Finding the pressure that gives ZrHfPb2O6 (P4/mmm) the wanted mean nearest-neighbour distance

The goal is a mean nearest-neighbour distance of 2.222 Å for ZrHfPb2O6 (P4/mmm), within 0.003 Å. We vary the pressure and calculate each setting with PBE in Quantum ESPRESSO. We pick the answer from 0, 4, 8 and 16 GPa, because those are the only settings we can run.

The first run, at 0 GPa, gives 2.257 Å. With the value too high, we turn to 8 GPa, because pressure usually brings the atoms closer together. This run gives 2.224 Å. This meets the target of 2.222 Å within the tolerance, which ends the search after two runs.